Among 8 crystals of space group P-43m that contain sulfur, we look for one with a longitudinal speed of sound of 4.03 km/s, within 0.10 km/s, calculating each candidate separately with PBEsol in the unnamed code. The table lists the volume per atom of each candidate, taken from earlier calculations.

| candidate | volume per atom (Å³) |
|---|---|
| Be3CuS4 | 14.87 |
| Li3NbS4 | 27.24 |
| TaCu3S4 | 20.04 |
| Zn3BeS4 | 17.85 |
| Be4SO3 | 8.54 |
| Hg4TeS3 | 27.51 |
| Hg4Te3S | 32.06 |
| Hg3PbS4 | 27.46 |

For crystals of space group P-43m that contain sulfur, earlier results suggest that the volume per atom and the longitudinal speed of sound tend to move in opposite directions. Candidates with a larger volume per atom are therefore expected to have a lower longitudinal speed of sound.

The first candidate is Hg3PbS4, and its longitudinal speed of sound comes out as 2.97 km/s.

To bring the value up, the search moves to a smaller volume per atom. With 27.24 Å³, Li3NbS4 is chosen, and it gives 3.30 km/s.

The value falls short of the target, so the next choice is TaCu3S4, whose volume per atom is smaller at 20.04 Å³. Its result is 3.99 km/s.

This is the crystal that was sought, and no further candidates need to be checked.